I want to find which of 12 crystals that contain antimony has a band gap of 3.13 eV, within 0.07 eV. I calculate the band gap for one candidate at a time with r2SCAN in GPAW 26.7.0. Geometries: relaxed earlier with PBE, then kept fixed for these calculations.

I list the known mean atomic mass of every candidate here:

| candidate | mean atomic mass (u) |
|---|---|
| Al4SbAs3 (P-43m) | 57 |
| Al3Ga3Sb2As4 (Pm) | 69 |
| InSb (zinc blende) | 118 |
| Ga4Sb2AsP (Pm) | 79 |
| K2Mg2SbP (P3m1) | 47 |
| Ga3InSb3P (R3m) | 90 |
| NaMgSb (P4/nmm) | 56 |
| KMgSb (P4/nmm) | 62 |
| Na2NbSbO6 (Fm-3m) | 36 |
| GaInSb2 (P3m1) | 107 |
| Ta3Sb (Pm-3n) | 166 |
| Ta3SbO10 (Pmm2) | 59 |

Among crystals that contain antimony, a higher mean atomic mass has mostly gone with a smaller band gap in earlier results, so I let that guide the choice.

First run: InSb, with a band gap of 0.00 eV. To bring the value up I chose Na2NbSbO6, whose mean atomic mass of 36 u is lower. Its result is 3.11 eV. That matches 3.13 eV within tolerance, so I have my crystal.